Calculations with PET-OMAD-S, run in UPET 0.3.1, are made one candidate at a time to find which of 13 crystals that contain phosphorus reaches a Young's modulus of 88.68 GPa, within 6.00 GPa. The table lists the mean nearest-neighbour distance of each candidate, taken from earlier calculations.

| candidate | structure | mean nearest-neighbour distance (Å) |
|---|---|---|
| Ga7Sb3As2P2 | P1 | 2.4410 |
| InB4P5 | Cm | 2.0203 |
| Al7GaAs4P4 | Pmm2 | 2.3971 |
| Na6AsPSe4S4 | P1 | 2.4477 |
| AlIn4SbAsP3 | P1 | 2.5005 |
| AlIn2AsP2 | I-4m2 | 2.4841 |
| InB3P4 | I-42m | 2.0487 |
| Nb2BiPS4 | P-3m1 | 2.4743 |
| In4SbAs2P | R3m | 2.6277 |
| LaScP | I4/mmm | 2.8843 |
| AlGa3P4 | R3m | 2.3567 |
| Al6SbAs4P | Cm | 2.4389 |
| Sr3Zn6Sb3AsP2 | P31m | 2.6428 |

For crystals that contain phosphorus, earlier results suggest that the mean nearest-neighbour distance and the Young's modulus tend to move in opposite directions. Candidates with a larger mean nearest-neighbour distance are therefore expected to have a lower Young's modulus.

We start with AlGa3P4, which gives 112.00 GPa. Since the value is too high, we turn to Ga7Sb3As2P2, with a larger mean nearest-neighbour distance of 2.4410 Å. The result is 88.32 GPa. That matches the target of 88.68 GPa, so this is the crystal that was sought.